Which strain along [110] under uniaxial stress brings the volume per atom of Cr3Ge (Pm-3n) to 11.93 Å³, within 0.01 Å³, was established by successive PBE calculations with VASP. Calculations are available only at -3, -2, -1 and 0 %, so the search is confined to these settings.

A first run at -2 % produces 11.87 Å³. It is known that stretching a crystal usually gives it more volume. As the result so far was too low, the search continued with 0 %, yielding 11.98 Å³. A linear estimate based on the two most recent runs places the target near -0.9 %, so the next calculation is made at -1 %, the closest available setting. It yields 11.93 Å³. The result of 11.93 Å³ at -1 % lies within the tolerance, and the search ends after three runs.